The biaxial strain in the (100) plane at which Si3Ge3SnC (Cm) reaches the wanted volume per atom

The aim was a volume per atom of 20.17 Å³ for Si3Ge3SnC (Cm), within 0.02 Å³, by adjusting the biaxial strain in the (100) plane. All runs were PBEsol calculations in GPAW. The calculations can only be run at 0, +0.5, +1 and +1.5 %.

To begin with I did a run at 0 % and got 19.69 Å³.

So far the value had come out too low. As stretching a crystal usually gives it more volume, the sensible next step was +0.5 %, and that run gave 19.84 Å³.

Fitting a straight line to the last two runs points to about +1.60 %. The run at +1.5 %, as close to that as the settings allow, gave 20.17 Å³.

That falls within the tolerance, so no further runs were needed.